The aim is to locate the pressure for which the volume per atom of GeSb2Te2S2 (R3m) comes to 25.17 Å³ within 0.10 Å³, using rev-vdW-DF2 in VASP. Keep in mind that the available settings are limited to 0, 2, 4 and 6 GPa.

The first run, at 6 GPa, gives 23.57 Å³.
At this point the result is too low. We know that pressure lowers the volume per atom, so the search moves to 2 GPa, and that run gives 25.11 Å³.
That meets the target within the tolerance, so we can stop here.